Target: a volume per atom of 30.220 Å³, within 0.600 Å³, among 13 crystals of four elements. Candidates are run one by one with PBE in VASP 6.6.1.

Known mean atomic masses of the candidates:

| candidate | structure | mean atomic mass (u) |
|---|---|---|
| Zr3Ta2Nb2N7 | R3m | 65.67 |
| Ga4SbAs4P | Cm | 73.13 |
| Sr3HfTi2O9 | P-3m1 | 45.41 |
| NaZr2BiO6 | Fm-3m | 51.04 |
| Al4In3As6P | Cm | 66.64 |
| V2NiPtSi4 | Pm | 58.50 |
| Sc2AlGaN4 | Pm | 30.33 |
| Sc2Ga10Co2Os | P4/mbm | 73.02 |
| AlIn2SbP2 | P3m1 | 73.39 |
| Ti2Al2Cu3Ag | Pm | 56.03 |
| YScInN3 | Pm | 48.45 |
| Ga2InSb2As | I-4m2 | 95.45 |
| ZrHf2Ti2N5 | I4/mmm | 61.40 |

The choice is guided by earlier results for crystals of four elements: where the mean atomic mass is higher, the volume per atom is mostly larger as well.

Ga4SbAs4P is run first and yields 24.979 Å³. That is too low, so a crystal with a higher mean atomic mass is next: Ga2InSb2As, at 95.45 u. It gives 29.915 Å³. Ga2InSb2As hits the target of 30.220 Å³ with 29.915 Å³, after two runs.